Adjusting strain along [0001] under uniaxial stress to reach a target phonon-limited electron mobility at 300 K in AlBSbP (P3m1)

This section finds the strain along [0001] under uniaxial stress at which the phonon-limited electron mobility at 300 K of AlBSbP (P3m1) comes to 657.63 cm²/(V s), within 3.00 cm²/(V s), using calculations with PBEsol in Quantum ESPRESSO 7.5. Mobilities combine HSE06 bands (VASP) with GGA electron–phonon couplings (Quantum ESPRESSO). Calculations are available only at 0, +0.8, +1.6 and +2.4 %.

Starting at 0 %, the result is 634.37 cm²/(V s). At the first setting, which lies at the edge of the range, the value was too low. The search continues on the only side left, with +1.6 %, and the result is 671.90 cm²/(V s). By a linear estimate from the last two runs, the target lies at about +0.99 %. The closest setting that can be used is +0.8 %, and it gives 657.07 cm²/(V s). The result is within the tolerance, and with that the search is complete after three runs.